Goal: find the pressure that gives ZrTi2TaSi4 (Pmmm) a lattice parameter b of 4.325 Å, to within 0.006 Å. Method: PBEsol in Quantum ESPRESSO. Only 0, 2, 4, 6 and 8 GPa can be used as settings.

The search begins at 0 GPa, where the value is 4.442 Å. So far the value is too high. Physics helps here: pressure usually shortens the lattice parameters. The next run therefore uses 4 GPa and gives 4.373 Å. From the last two runs, a linear estimate gives about 6.8 GPa. The closest setting we can use is 6 GPa. This gives 4.342 Å. The last two runs define a straight line. It meets the target at roughly 7.1 GPa. At 8 GPa, the nearest setting, we get 4.312 Å. The search ends without a match. The target of 4.325 Å falls between the results for 6 GPa and 8 GPa. These are neighbouring settings, but both miss the tolerance. We report 8 GPa, which gives 4.312 Å. Linear interpolation puts the target near 7.1 GPa.